Search among 9 crystals of space group Cmcm for a Drude plasma energy of 6.8 eV, tolerance 0.1 eV. Each candidate run separately with PBEsol in Quantum ESPRESSO.

Below is the Fermi velocity for every candidate, taken from earlier calculations.

| candidate | mean Fermi velocity (×10⁵ m/s) |
|---|---|
| ScSi | 4.3 |
| BaSi | 3.4 |
| VB | 3.9 |
| AlNi | 6.1 |
| WB | 6.6 |
| NiP | 6.5 |
| NbB | 5.9 |
| MoB | 5.8 |
| NiB | 4.8 |

We pick using a trend seen before in crystals of space group Cmcm. Those with a higher Fermi velocity mostly have a higher Drude plasma energy. The trend is not assumed beyond crystals of space group Cmcm.

Run 1 is NbB. Its Drude plasma energy comes out at 4.8 eV. This is below the target, so a crystal with a higher Fermi velocity is next: WB, with 6.6 ×10⁵ m/s. It gives 7.4 eV. From the last two results, a straight line points to a Fermi velocity of about 6.4 ×10⁵ m/s. Ran NiP (6.5 ×10⁵ m/s): 6.8 eV. That matches the target of 6.8 eV. This is the crystal we looked for.